The volume per atom of La (hcp) and the biaxial strain in the (0001) plane that delivers it

The aim here is to find the biaxial strain in the (0001) plane at which La (hcp) has a volume per atom of 34.850 Å³, give or take 0.070 Å³, using calculations with PBEsol in VASP 6.6.1. Only certain settings are open to the calculations here, namely -1.6, -0.8, 0, +0.8 and +1.6 %.

We begin at 0 %, which yields 34.536 Å³.
At this point the value is too low. It is well established that stretching a crystal usually gives it more volume, so +1.6 % is the sensible next step. It gives 35.259 Å³.
If the last two results are joined by a straight line, the target lies at about +0.69 %. The nearest setting available, +0.8 %, gives 34.891 Å³.
This falls within the tolerance of the target, and the search ends after three runs.